# Locating the biaxial strain in the (001) plane at which Ba2TaFeO6 (P4/mmm) reaches a target volume per atom

This section determines the biaxial strain in the (001) plane that gives Ba2TaFeO6 (P4/mmm) a volume per atom of 14.05 Å³, within 0.02 Å³, from GAM calculations in VASP 6.6.1. The available settings are limited to -1.6, -0.8, 0, +0.8 and +1.6 %.

The search begins at −1.6 %, which gives 13.95 Å³.

We know that stretching a crystal usually gives it more volume. As the present value is too low, the search continues with 0 % and obtains 14.13 Å³.

A linear estimate from the last two runs places the target near −0.71 %. We run the closest available setting, −0.8 %, and obtain 14.04 Å³.

The search therefore ends after three runs, since the result falls within the tolerance.